The task: find the biaxial strain in the (100) plane at which TiO2 (I4_1/amd) has a band gap of 3.62 eV, give or take 0.01 eV. Calculations with HSE06, run in the unnamed code, will answer it. As a preparation step, all crystal structures were relaxed with r2SCAN. Before you choose, check which settings are available. The calculations exist only for -1.5, 0, +1.5 and +3 %.

Our first try is at 0 %, and it gives 3.64 eV. Since the result is too high and a single run cannot show the direction, we try +3 % next, which gives 3.73 eV. The last step went the wrong way, so the next run is on the other side, at -1.5 %. It gives 3.62 eV. That is within the tolerance of the target, so the search is finished.